Our target is an ionisation energy of 7.556 eV, with a tolerance of 0.100 eV. The candidates are 10 films with (001) faces. We compute their ionisation energies one by one with PBE in Quantum ESPRESSO. Before starting, we collect the band gap of each candidate. These results come from earlier calculations and appear in the table below.

| candidate | crystal structure | film | band gap (eV) |
|---|---|---|---|
| ZrSiO4(001) | I4_1/a | 13.3 Å | 4.0 |
| SrMgS2(001) | – | 12 Å, Mg at the surface | 1.8 |
| HfGeO4(001) | I4_1/a | 7.9 Å | 3.4 |
| Sc2InN3(001) | Immm | 9.7 Å | 0.8 |
| KSeClO3(001) | – | 7 Å, Se at the surface | 1.1 |
| Ag2CO3(001) | P2_1/m | 10.0 Å | 1.1 |
| ZnSnO3(001) | C2/m | 6.0 Å | 1.8 |
| ZrTiO4(001) | P2_12_12 | 11.4 Å | 2.6 |
| Ge(001) | P4_32_12 | 7.1 Å, H-capped | 1.4 |
| TiGe2O6(001) | C2 | 5.9 Å | 2.8 |

For films with (001) faces, earlier results link the band gap to the ionisation energy. A larger band gap mostly comes with a higher ionisation energy. The search follows this trend.

First we take Ge(001). Its ionisation energy is 5.183 eV. The last result lies below the target. We pick HfGeO4(001), since its band gap of 3.4 eV is larger. Its result is 7.523 eV. The value matches the target within the tolerance. This crystal is the one sought, found after two runs.